The target is a minimum direct gap of 0.9 eV, with a tolerance of 0.1 eV. There are 8 crystals of space group R-3m that contain selenium to choose from. Each minimum direct gap comes from an LDA calculation in VASP. The following values of the volume per atom were calculated earlier. There is one per candidate.

\begin{tabular}{lr}
\hline
candidate & volume per atom (Å³) \\
\hline
Rb2CdSe2O6 & 16.167 \\
CsPt2Se3 & 26.958 \\
Na2CdSe2O6 & 13.999 \\
Pb4Te3Se & 31.286 \\
K2CdSe2O6 & 15.263 \\
Cs2CdSe2O6 & 17.505 \\
Mg5Te3Se2 & 22.894 \\
RbLaSe2 & 31.899 \\
\hline
\end{tabular}

The choice of candidate relies on earlier results for crystals of space group R-3m that contain selenium. In those results, the minimum direct gap is mostly smaller where the volume per atom is larger.

The first crystal tried is Na2CdSe2O6, with a minimum direct gap of 3.9 eV. The value exceeds the target. The search moves to a larger volume per atom. CsPt2Se3 has 26.958 Å³ and gives 0.9 eV. This matches the target of 0.9 eV within the tolerance. The search ends with this crystal.